Among 16 crystals that contain lead, one with a Young's modulus of 54.21 GPa, within 3.00 GPa, is sought. Candidates are calculated one at a time with PET-OMat-S in UPET.

Earlier calculations supply the volume per atom for all candidates, which are listed here.

| candidate | structure | volume per atom (Å³) |
|---|---|---|
| Ge3Sn2Pb2C | R3m | 28.214 |
| GePb2C | Cm | 24.488 |
| GeSnPb | Imm2 | 34.461 |
| Ca2SnPb3Sb2 | P-4m2 | 29.351 |
| Ge2Pb3C | I-4m2 | 28.339 |
| Si3Pb3N8 | C2 | 13.426 |
| Zn2PbN2 | P2/m | 15.458 |
| Mg2Pb3Se2S3 | R3m | 24.337 |
| Ge3Pb | P-6m2 | 28.496 |
| GeSn2Pb | I2_12_12_1 | 35.064 |
| LaZrGa2Pb2 | Amm2 | 25.766 |
| GePb6C5 | Cm | 21.208 |
| ZnPbS2 | P4/mmm | 22.462 |
| Si5Pb | C2/m | 23.325 |
| MgZnPb2Te4 | Cm | 34.875 |
| Ge3Pb | P3m1 | 28.623 |

Among crystals that contain lead, a larger volume per atom mostly goes with a lower Young's modulus, according to earlier results. The choice of candidate follows this.

The first calculation, for Mg2Pb3Se2S3, gives 70.23 GPa. Since the value is too high, Ge2Pb3C follows, with its larger volume per atom of 28.339 Å³. The result is 48.53 GPa. Linear estimate from the last two results: a volume per atom of about 27.291 Å³. The closest remaining candidate is Ge3Sn2Pb2C, at 28.214 Å³, giving 55.11 GPa. It is therefore the crystal that was sought, and no further candidates need checking.